We seek the biaxial strain in the (100) plane that brings the band gap of SiGeSnN4 (Pm) to 1.62 eV, within 0.01 eV, using PBEsol calculations in VASP. Given: calculations can be carried out at -3.6, -2.4, -1.2 and 0 % and at no intermediate or further setting.

At 0 %, the first run gives 1.69 eV. Since the first run already sat at an end of the range and came out too high, every remaining candidate lies on one side of it. Next: −2.4 %. Result: 1.62 eV. The result lies within the tolerance around the target 1.62 eV. The search stops after two runs.